### Finding the right volume per atom among crystals of three elements

Which of 14 crystals of three elements had a volume per atom of 26.394 Å³, within 0.500 Å³? The volume per atom was calculated for one candidate at a time with PBEsol in GPAW. The mean atomic mass was already known for every candidate, as the table below lists.

```
candidate,structure,mean atomic mass (u)
Si5SnC2,Amm2,35
Al4AsP3,Pmm2,34
Li3Zn2Bi2,C2/m,81
KAuF6,R-3m,44
Na2AgSn,F-43m,68
GeSn6C,Pm,100
MgZnSe2,P3m1,62
ZrWSi,Ima2,101
Zn4Te3Se,P-43m,90
TiSi2C3,I-4m2,23
Ta3Nb3Ga2,Pmm2,120
CsLuSe2,R-3m,116
In3As2P,C222,88
Ge2Pb3C,Cm,130
```

The choice of candidates drew on a pattern seen earlier in crystals of three elements: where the mean atomic mass was higher, the volume per atom was mostly larger as well. KAuF6 was calculated first. Its volume per atom came to 15.591 Å³. Too low, and the search moved to a higher mean atomic mass, choosing CsLuSe2 (116 u), which gave 30.086 Å³. Joining the last two results with a straight line suggested a mean atomic mass near 98 u. GeSn6C, at 100 u, was the nearest remaining choice and gave 27.568 Å³. The last two points, on a straight line, placed the target at a mean atomic mass of about 93 u. Among those left, Zn4Te3Se with 90 u came closest. Its result was 26.334 Å³. This was the crystal in question, since its value lay within the tolerance of the target.